Screening of crystals of space group Immm for a chosen maximum instantaneous d-shell moment

Here the question is which of 14 crystals of space group Immm reaches a maximum instantaneous d-shell moment of 2.90 μB within 0.10 μB, answered by calculating one candidate at a time with PBEsol+DMFT in w2dynamics. Prior to computing the properties, each structure was relaxed with PBEsol. DMFT describes the paramagnet at 600 K.

For reference, the table below lists the maximum lasting d-shell moment of all candidates, taken from earlier calculations.

```
candidate    max. lasting moment of a d shell (μB)
VAg2                                          2.66
MnCu2                                         3.48
Mn3P4                                         3.49
Co4Ni                                         0.80
Al2InFe3Co6                                   2.56
Mn3Fe6SiGe2                                   2.77
Co3P4                                         0.16
VCu2                                          0.57
Mn3C4                                         2.74
Ca2CuO3                                       0.75
VPt2                                          0.29
Mn5CoSi6                                      1.18
Al2Ni                                         0.01
VCo2                                          0.35
```

Since, for crystals of space group Immm, a larger maximum lasting d-shell moment has mostly been found together with a larger maximum instantaneous d-shell moment, this trend served as a guide for the choice. The search opens with Mn5CoSi6, whose maximum instantaneous d-shell moment comes out at 2.17 μB. Since the value falls short, a candidate with a larger maximum lasting d-shell moment comes next. That is Al2InFe3Co6 (2.56 μB), which gives 2.77 μB. From a straight line through the two most recent results, the target corresponds to a maximum lasting d-shell moment of roughly 2.86 μB. The nearest remaining candidate, Mn3Fe6SiGe2 (2.77 μB), gives 3.09 μB. The linear estimate based on the last two results is a maximum lasting d-shell moment of about 2.65 μB. Of the candidates not yet calculated, VAg2 (2.66 μB) lies nearest and yields 3.08 μB. At the end of the search, no candidate matched. The results so far, combined with the rule that guided the selection, narrow the expected maximum lasting d-shell moment to values between 2.56 μB and 2.66 μB. No candidate left untried falls within these bounds. The closest result, 2.77 μB, was obtained for Al2InFe3Co6 over four runs in total.